Finding the biaxial strain in the (0001) plane that gives Ga4Se3S (P3m1) a specified band gap

For Ga4Se3S (P3m1), the biaxial strain in the (0001) plane is sought at which the band gap equals 1.781 eV within a tolerance of 0.030 eV. The calculations are done with r2SCAN+D3(BJ) in VASP 6.6.1. Only the settings -4.5, -3, -1.5 and 0 % are available for the runs.

The search begins at 0 %, where the result is 1.378 eV.

The first run, at the extreme setting, gave a value that was too low, which leaves only one direction open. The run at −1.5 % comes next and yields 1.650 eV.

The result moved toward the target without reaching it, so −3 %, further on, is tried next. The result is 1.802 eV.

This lies within the tolerance of the target value, and no further runs are needed.